Which of the 15 crystals that contain tellurium has a band gap of 0.743 eV, to within 0.100 eV? Calculations with HSE06@PBE in GPAW answer this, taking one candidate at a time. Before the calculations reported here, each structure was relaxed using PBEsol.

For every candidate the mean atomic mass is available in advance:

| candidate | structure | mean atomic mass (u) |
|---|---|---|
| Li8TeO3 | Pm-3m | 19 |
| Zn2CdTe3 | P6_3mc | 104 |
| Na2Ag2TeSe | P4mm | 78 |
| Mg6TeSeS4 | R3 | 40 |
| Mg4Te3Se | P-4m2 | 70 |
| Ca2TeSe | R3m | 72 |
| Pb3TeSe2 | P2_1/m | 151 |
| NaLaTe2 | R-3m | 104 |
| Cd5PbTeS5 | Cm | 88 |
| Te8S | C2 | 117 |
| Mg2Cd6Te3Se4S | Cm | 91 |
| Pb3Te2Se | P-3m1 | 159 |
| MgCdTe2 | I-42d | 98 |
| SiTe2 | I-42d | 94 |
| MgZn3Te4 | I-42m | 91 |

Among crystals that contain tellurium, a higher mean atomic mass has in earlier results mostly gone with a smaller band gap. The choice of candidates follows this rule.

The first run, on Cd5PbTeS5, yields 1.981 eV.

Too high. Next: Pb3TeSe2, with a higher mean atomic mass (151 u). Result: 0.726 eV.

With 0.726 eV, Pb3TeSe2 meets the target of 0.743 eV after two runs.